One at a time, candidates from 11 crystals of space group Pm are calculated with rev-vdW-DF2 in Quantum ESPRESSO, until one shows a band gap of 0.95 eV within 0.04 eV. For each candidate, the mean atomic mass is already known:

| candidate | mean atomic mass (u) |
|---|---|
| ReSnTe2Se2 | 120 |
| Mo4Se5S3 | 73 |
| Ge4TeSe3 | 82 |
| ReMo3Te4Se4 | 108 |
| Bi3SbTe6 | 151 |
| Pt2Mo2Te3Se4S | 109 |
| WMoBr4O4 | 66 |
| TaMoTe4 | 131 |
| Mo2TeSe2S | 85 |
| WMoSe2S2 | 84 |
| Ge4SeS3 | 58 |

Among crystals of space group Pm, a higher mean atomic mass has mostly gone with a smaller band gap in earlier results, and the search uses this as a guide.

1. Starting with ReMo3Te4Se4, the band gap comes out at 0.00 eV.
2. That is too low, so a crystal with a lower mean atomic mass comes next: Ge4SeS3, whose mean atomic mass is 58 u. It gives 0.95 eV.

Since the value is within the tolerance, this crystal is the answer, and no further crystals need to be checked.